Tuning the density of NbMoS4 (P-6m2) by biaxial strain in the (0001) plane

Using LDA in GPAW 26.7.0, we search for the biaxial strain in the (0001) plane that gives NbMoS4 (P-6m2) a density of 4.86 g/cm³, within 0.01 g/cm³. The settings available for the runs were 0, +1, +2 and +3 %, and no others.

The search begins at +1 %, with a result of 4.93 g/cm³.

The value so far is too high. Since stretching a crystal usually lowers its density, the next setting should lie on the side that corrects this, so we try +3 %, which gives 4.77 g/cm³.

Going by a straight line through the last two runs, the target lies at about +1.9 %. So the next run is at +2 %, the nearest possible setting, which gives 4.85 g/cm³.

The result is within the tolerance, so the search is complete after three runs in total.